The task is to find which of 14 crystals of space group P2/m has a density of 6.137 g/cm³, within 0.100 g/cm³. The density is calculated for one candidate at a time, with rev-vdW-DF2 in VASP 6.6.1.

Each candidate's mean atomic mass is known already. These values are listed below.

| candidate | mean atomic mass (u) |
|---|---|
| ReSnTe4 | 135.9 |
| PdReS4 | 70.1 |
| ZrWSe4 | 98.5 |
| MoSnS4 | 57.1 |
| NbTeS | 84.2 |
| MoSnSe2S2 | 72.8 |
| SnPbBr4 | 107.6 |
| ZrWS4 | 67.2 |
| ReSnSe4 | 103.5 |
| Sb4Te3Se3 | 110.7 |
| HfPtTe4 | 147.3 |
| ReSnS4 | 72.2 |
| FeCuI4 | 104.5 |
| MnSeS | 55.3 |

For crystals of space group P2/m, earlier results indicate that the mean atomic mass and the density mostly rise together, with a higher mean atomic mass going with a higher density. We let this guide the search.

MoSnSe2S2 is calculated first, and its density is 5.476 g/cm³. That is too low, so the next candidate should have a higher mean atomic mass: NbTeS, with 84.2 u, which gives 6.149 g/cm³. This is the crystal we were looking for, so the search ends here after two runs.